Screening crystals with the fcc structure for a target Grüneisen parameter

Among 10 crystals with the fcc structure, one with a Grüneisen parameter of 2.546, within 0.060, is sought. The Grüneisen parameter is obtained with PBE in VASP, one candidate per run. Earlier calculations give the bulk modulus for every candidate, as shown in the following table.

<table>
<tr><th>candidate</th><th>bulk modulus (GPa)</th></tr>
<tr><td>Ir</td><td>350.79</td></tr>
<tr><td>Cu</td><td>139.46</td></tr>
<tr><td>Au</td><td>139.99</td></tr>
<tr><td>Pd</td><td>168.38</td></tr>
<tr><td>Pt</td><td>250.33</td></tr>
<tr><td>Rh</td><td>258.58</td></tr>
<tr><td>Al</td><td>78.44</td></tr>
<tr><td>Ca</td><td>17.50</td></tr>
<tr><td>Zr</td><td>90.28</td></tr>
<tr><td>Li</td><td>14.03</td></tr>
</table>

In earlier results for crystals with the fcc structure, the bulk modulus and the Grüneisen parameter mostly rise together: a higher bulk modulus comes with a larger Grüneisen parameter. This is used to select candidates.

Starting with Zr, the result is 1.195.

To bring the value up, Rh is calculated next, with a higher bulk modulus of 258.58 GPa. It yields 2.343.

Below target. Next is Ir, chosen for its higher bulk modulus (350.79 GPa), with the result 2.529.

The value falls inside the tolerance. This is the crystal the search was for.